Calculations with PET-MAD-S 1.6+D3(BJ) in UPET are used to determine the biaxial strain in the (001) plane at which AlInAs2 (P-4m2) attains a strain normal to the plane of −1.3 %, to within 0.3 %. Only the settings -2.4, -1.2, +1.2 and +2.4 % are open to calculation, which means that the value in question has to be located within this fixed set.

We begin at −2.4 %, where the calculation gives 2.6 %. It is known that a crystal that is stretched in a plane usually gets thinner across it. With the current value too high, this fixes the side on which the search must continue, and the run with +1.2 % returned −1.3 %. That is close enough to −1.3 %, so no further run is needed.